The maximum zone-centre phonon frequency without LO shift of GaInSbP (P3m1) should come to 323.5 cm⁻¹, within 1.0 cm⁻¹. The question is which biaxial strain in the (0001) plane achieves this. Runs with MACE-MPA-0+D3(BJ) in MACE 0.3.16 are used to find out. The search is limited to -2.4, -1.2, 0, +1.2 and +2.4 %. Runs cannot be made at any other setting.

The opening run uses 0 %. It yields 331.7 cm⁻¹. The result lies above the target. A second setting is needed to see the trend. At +1.2 %, the value is 325.7 cm⁻¹. The last step closed part of the gap. Going further, to +2.4 %, gives 320.1 cm⁻¹. Settings +1.2 % and +2.4 % are adjacent. One result lies above 323.5 cm⁻¹ and the other below. Neither falls within the tolerance. The search stops here. The nearest result is 325.7 cm⁻¹, from +1.2 %. A straight-line estimate for the target is about +1.7 %.